## A prescribed density for ZrHf2O6 (I4/mmm) and the pressure required to reach it

For ZrHf2O6 (I4/mmm), the pressure is sought at which the density amounts to 9.737 g/cm³, with a tolerance of 0.020 g/cm³. Calculations with r2SCAN in VASP serve to find it. The settings open to calculation are restricted to 0, 4, 8 and 12 GPa.

A value of 9.339 g/cm³ results from the first run, at 0 GPa.
Because the current result is too low and pressure raises the density, the search proceeds to 8 GPa. The value found there is 9.603 g/cm³.
A straight line through the last two runs reaches the target at about 12.1 GPa. The nearest available setting is 12 GPa, which gives 9.726 g/cm³.
This is within the tolerance, and the search ends.